Locating a target volume per atom for Mo2AlN (P6_3/mmc) by scanning the biaxial strain in the (11-20) plane

We determine the biaxial strain in the (11-20) plane at which the volume per atom of Mo2AlN (P6_3/mmc) reaches 12.85 Å³ within 0.02 Å³, using PET-OMat-S calculations in UPET. Runs are available at -1, 0, +1 and +2 % and at no intermediate values.

A first calculation at +1 % returns 12.97 Å³. Physical reasoning sets the next step: stretching a crystal usually gives it more volume. As the value is too high, the search continues at 0 % and obtains 12.85 Å³. Since this matches the target of 12.85 Å³ within the tolerance, no further runs are needed.